The task was to identify, among 9 films with (100) faces, a crystal with an ionisation energy of 6.88 eV ± 0.10 eV. I calculated candidates one by one using PBEsol in GPAW 26.7.0. For each candidate, the mean nearest-neighbour distance from earlier calculations is as follows.

| candidate | crystal structure | film | mean nearest-neighbour distance (Å) |
|---|---|---|---|
| SrAlGaSe4(100) | P4/nbm | 15.3 Å | 2.5194 |
| YNbO4(100) | P2_1 | 10.2 Å | 1.9792 |
| SnO2(100) | rutile | 7.1 Å | 2.0244 |
| KLiZnS2(100) | I-4m2 | 5.9 Å | 2.4416 |
| Zn2CdO3(100) | Cmc2_1 | 10.1 Å | 1.9574 |
| Pb6TeSe2S3(100) | C2/m | 19.2 Å | 2.8722 |
| Cd3Te2Se(100) | Imm2 | 4.5 Å | 2.6273 |
| LiBeAs(100) | P4/nmm | 11.2 Å | 2.3751 |
| GePbSeS(100) | Pmn2_1 | 6.1 Å | 2.5403 |

To choose among the candidates, I rely on earlier results for films with (100) faces, which show that those with a larger mean nearest-neighbour distance mostly have a lower ionisation energy. I started with LiBeAs(100) and obtained 4.16 eV. The result is below the target. Next came YNbO4(100), with a smaller mean nearest-neighbour distance of 1.9792 Å, which gave 6.82 eV. This is the crystal the search was meant to find, and no further candidates need checking.